## Determination of the biaxial strain in the (001) plane at which PbO (P4/nmm) attains a specified maximum zone-centre phonon frequency without LO shift

This record addresses the following question: at which biaxial strain in the (001) plane does the maximum zone-centre phonon frequency without LO shift of PbO (P4/nmm) reach 383.04 cm⁻¹, within 2.00 cm⁻¹? The answer is determined by calculations with rev-vdW-DF2 in Quantum ESPRESSO. The search is restricted to the computed settings, namely 0, +0.75, +1.5 and +2.25 %.

The first run, at 0 %, gives 393.18 cm⁻¹. The search began at the end of the range of settings. That result exceeded the target, which leaves settings in only one direction. Accordingly, +0.75 % followed, with a result of 382.00 cm⁻¹. As the result falls within the tolerance, the search is complete. Between the calculated points, the value of 383.04 cm⁻¹ itself corresponds to approximately +0.680 %.